This exercise finds the biaxial strain in the (001) plane giving ScInN2 (C2/m) a volume per atom of 12.188 Å³, within 0.020 Å³. All runs are PBE calculations in VASP. The calculations can be set up for the following settings and no others: -0.8, 0, +0.8 and +1.6 %.

We start at 0 % and obtain 12.312 Å³. The value so far is too high. Since stretching a crystal usually gives it more volume, the next run uses -0.8 %. It gives 12.195 Å³. The value is close enough to the target, so the search ends after two runs.